**A search for band gap among crystals of space group C2/m that contain nitrogen**

This search uses PBE in FLEUR to calculate the band gap of 9 crystals of space group C2/m that contain nitrogen, one at a time, until one comes to 0.441 eV within 0.040 eV.

Each candidate's mean atomic mass is already available. Here they are.

```
candidate,mean atomic mass (u)
SiGe4PbN8,45.6
ZrTa2N3,82.5
Sc3In2N5,43.5
Sc4AlInN6,33.8
Y2Sc3AlN6,35.3
Hf2Mo5N7,66.8
CaMg2AsN,35.5
Zr6CN5,52.4
Hf2CN,95.7
```

Earlier results for crystals of space group C2/m that contain nitrogen show that those with a higher mean atomic mass mostly have a smaller band gap, which helps guide the choice.

1. The search opens with Sc3In2N5, and the result is 1.216 eV.
2. Above target. Next is ZrTa2N3, chosen for its higher mean atomic mass (82.5 u), and it gives 0.000 eV.
3. A linear estimate from the last two results points to a mean atomic mass of about 68.4 u. The closest remaining candidate is Hf2Mo5N7 (66.8 u), which gives 0.000 eV.
4. The result is below the target. Moving to a lower mean atomic mass, we try SiGe4PbN8 (45.6 u), which gives 0.439 eV.

This is the crystal we were looking for, found after four runs.